**Which biaxial strain in the (0001) plane gives Ga3InSe2S2 (P3m1) the right density**

At which biaxial strain in the (0001) plane does Ga3InSe2S2 (P3m1) reach a density of 4.62 g/cm³, within 0.01 g/cm³? We answer that by running PBE+D3(BJ) calculations in VASP. The runs are limited to 0, +1, +2 and +3 %, with nothing in between.

The first run, at 0 %, gives 4.69 g/cm³. The value so far is too high, and we know that stretching a crystal usually lowers its density. That points us to +1 %, which gives 4.62 g/cm³. That's within the tolerance of the target, so we can stop here.